**Adjusting the biaxial strain in the (001) plane to reach a target minimum direct gap in LaAlO3 (Imma)**

We look for the biaxial strain in the (001) plane at which LaAlO3 (Imma) has a minimum direct gap of 3.66 eV. A result within 0.02 eV of this counts as a match. All runs use PBE+D3 in VASP 6.6.1. These calculations did not relax the structures themselves. The structures had already been relaxed with PBEsol. It helps to know from the start that runs are possible only at -3, -2, -1 and 0 % and at no setting in between.

The search starts at 0 %, where the result is 3.89 eV.

A value that is too high at an extreme setting narrows the search a good deal: only the settings on one side are left. Following this, we move on to -2 %. The calculation gives 3.67 eV.

This is within the tolerance, so we stop. In total the search needed two runs.